Which of these 9 crystals of space group P4/mmm has a longitudinal speed of sound of 5.025 km/s? We accept anything within 0.080 km/s and check candidates one by one with SevenNet-l3i5+D3(BJ) calculations in SevenNet 0.13.0. Here is the mean atomic mass of each candidate, known before the search starts.

| candidate | mean atomic mass (u) |
|---|---|
| Ba2ZrSnO6 | 58.1 |
| BaCaHf2O6 | 63.0 |
| RbHf2AlS6 | 66.2 |
| RbHf2AlO6 | 56.5 |
| CsRbCl2 | 72.3 |
| LaLuAl2O6 | 46.4 |
| TaAlPb2O6 | 71.8 |
| NaSn2BiO6 | 56.5 |
| Ba2SrZr3O9 | 52.0 |

For crystals of space group P4/mmm, earlier results suggest that a higher mean atomic mass mostly goes with a lower longitudinal speed of sound. That tells us which candidate to try.

Our first choice is RbHf2AlO6, and we get 6.345 km/s. The result exceeds the target, so a higher mean atomic mass is needed. RbHf2AlS6 has 66.2 u and gives 4.998 km/s. That matches the target of 5.025 km/s, and we can stop after two runs.